# A search among crystals that contain cobalt for a crystal with a given density

Which of 10 crystals that contain cobalt has a density of 12.82 g/cm³, within 0.20 g/cm³? We calculate the density one candidate at a time with EAM in LAMMPS 22 Jul 2025. For each candidate, the mean atomic mass is already available, as shown in the following table.

| candidate | mean atomic mass (u) |
|---|---|
| CoNiCuMo (I-4m2) | 69 |
| CoNiCuPt (Pmmm) | 94 |
| CoNiPd4 (P4/nmm) | 91 |
| Co10AgPd3 (Pm) | 73 |
| FeCo5 (P-62m) | 58 |
| Co3NiPd4 (R-3m) | 83 |
| Fe2Co3Pt3 (Fmmm) | 109 |
| FeCo2Pt (P4/mmm) | 92 |
| CoNiPd2 (P4/mmm) | 83 |
| CoNi2Cu4Pt (P4/mmm) | 78 |

Among crystals that contain cobalt, a higher mean atomic mass has mostly gone with a higher density in earlier results, which helped direct the search. The first calculation, for Co10AgPd3, yields 9.59 g/cm³. The result is below the target, so CoNiCuPt, with a higher mean atomic mass of 94 u, is calculated next and gives 13.34 g/cm³. A linear estimate from the last two results places the target near a mean atomic mass of 91 u, so we take CoNiPd4, the closest remaining candidate at 91 u, which yields 10.97 g/cm³. With the result too low, the search moves to FeCo2Pt, whose mean atomic mass of 92 u is higher, and obtains 12.90 g/cm³. This is the crystal that was sought, and the search ends here.